Finding the biaxial strain in the (001) plane that gives HfSn3O8 (C2/m) a chosen band gap

Here the biaxial strain in the (001) plane serves as the setting to be tuned. The goal is a band gap of 1.820 eV for HfSn3O8 (C2/m), within 0.010 eV, as calculated with PBE in CP2K. Before these calculations, all structures were relaxed with PBEsol. The available runs cover the settings 0, +0.8, +1.6 and +2.4 %. No other setting can be run.

The first run, at 0 %, gives 1.952 eV. The first run was made at an extreme setting. Its result was too high. This left only the settings on one side as candidates. The next choice was +1.6 %, which gave 1.819 eV. This value is within the tolerance. The search ends after two runs.